To settle which share of Si replaced by Na yields a lattice parameter c of 2.753 Å for SiO2 (rutile), within 0.005 Å, a series of CHGNet 0.3.0 calculations was run in the chgnet package. Because runs can only be performed at 0, 6.25, 12.5 and 25 %, the question comes down to choosing among these settings.

At 25 %, the opening run comes out at 2.793 Å. The search began at the edge of the range, where the result turned out too high. That narrowed the options to settings on one side only, and the following run, with 12.5 %, gives 2.755 Å. That falls inside the tolerance, which brings the search to a close.